The question is at which biaxial strain in the (11-20) plane the mean nearest-neighbour distance of Al2Ga2Sb3As (R3m) reaches 2.6164 Å, within 0.0006 Å. It is answered by CHGNet 0.3.0 calculations in the chgnet package. Runs can be performed at the following settings only: -0.5, 0, +0.5 and +1 %.

The search is started at 0 %, where 2.6114 Å results. It is known that stretching a crystal usually moves its atoms apart. With the current value too low, the search was therefore moved to +1 %, which gave 2.6166 Å. The result lies close enough to the target, and no further runs are needed. In total, two runs were made. An exact 2.6164 Å would be expected at about +0.962 %, as interpolated between the runs.